## Selection of a crystal with a target elastic constant C44 from crystals of space group R32

Calculations with rigid-ion Morse in LAMMPS are used to identify which of 11 crystals of space group R32 has an elastic constant C44 of 42.48 GPa, within 3.00 GPa. The candidates are treated one at a time. The following table lists the mean nearest-neighbour distance of the candidates, taken from earlier calculations.

\begin{tabular}{lr}
\hline
candidate & mean nearest-neighbour distance (Å) \\
\hline
MnSnO3 & 2.063 \\
GeO2 & 1.716 \\
Ca6Ti2ZnCoO12 & 2.064 \\
CoSnO3 & 2.031 \\
AlFeO3 & 1.864 \\
MgSiO3 & 1.856 \\
MgGeO3 & 1.912 \\
ZnSnO3 & 2.021 \\
ScFeO3 & 2.013 \\
SiO2 & 1.602 \\
ZnSiO3 & 1.853 \\
\hline
\end{tabular}

Within crystals of space group R32, earlier results show a higher elastic constant C44 mostly accompanying a larger mean nearest-neighbour distance, which guides the selection.

1. The first crystal calculated is ZnSnO3, with the result 74.49 GPa.
2. The result lies above the target. Moving to a smaller mean nearest-neighbour distance, the next candidate is AlFeO3, at 1.864 Å, and it gives 121.29 GPa.
3. The result for AlFeO3 moved away from the target, contrary to the rule of thumb, so the mean nearest-neighbour distance is evidently not the only factor. The search continues. Since the value is too high, a candidate with a smaller mean nearest-neighbour distance follows, namely GeO2 with 1.716 Å. The calculation gives 27.35 GPa.
4. Since the value is too low, a candidate with a larger mean nearest-neighbour distance follows, namely ZnSiO3 with 1.853 Å. The calculation gives 44.24 GPa.

This identifies the crystal sought, after four runs.